**Tuning the lattice parameter a of ZrTiO4 (Pmma) by share of Ti replaced by Sn**

Sought: the share of Ti replaced by Sn at which ZrTiO4 (Pmma) has a lattice parameter a of 6.822 Å, within 0.003 Å. Calculated with MACE-MPA-0 in MACE. The available settings are limited to 0, 25, 50, 75 and 100 %.

Starting at 75 % gives 6.881 Å.
Too high, with no direction known from one run. A second run at 25 % yields 6.827 Å.
Not far enough yet. A run further on, at 0 %, yields 6.814 Å.
The search ends without a match. The results for 0 % and 25 %, which are neighbours, bracket 6.822 Å, yet both fall outside the tolerance. The closest is 25 % at 6.827 Å, and linear interpolation puts the target near 15 %.